# Which of the crystals of space group R3 has the wanted band gap

Among 14 crystals of space group R3, we look for a band gap of 3.047 eV, within 0.200 eV. Calculations with PW91 in SIESTA handle one candidate at a time. The crystal structures were relaxed beforehand with PBE.

The following table lists the known mean atomic mass of each candidate:

```
candidate   mean atomic mass (u)
VCr2AlO6                      28
AlGa2InO6                     38
Co3PdSi3Ge                    55
Li2NbAsO6                     28
LuSc2AlO6                     39
NaLiNb2O6                     31
Sc2AlBiO6                     42
Co3RuSi3Ge                    54
Co3IrSi4                      60
Li2TaNbO6                     38
Sc2AlInO6                     33
Pd4Si3Ge                      73
AlGaIn2S6                     52
ScAlGaInO6                    35
```

Among crystals of space group R3, a higher mean atomic mass usually goes with a smaller band gap. The search uses this as a guide.

Starting with Co3IrSi4, we get 0.000 eV.

This is below the target. A candidate with a lower mean atomic mass should help, and AlGa2InO6 has one, at 38 u. Its result is 2.287 eV.

Drawing a straight line through the last two results suggests a mean atomic mass of about 31 u. Next is NaLiNb2O6, which comes nearest with 31 u. It returns 3.129 eV.

It lies within the tolerance, so this is the crystal that was sought. The search took three runs.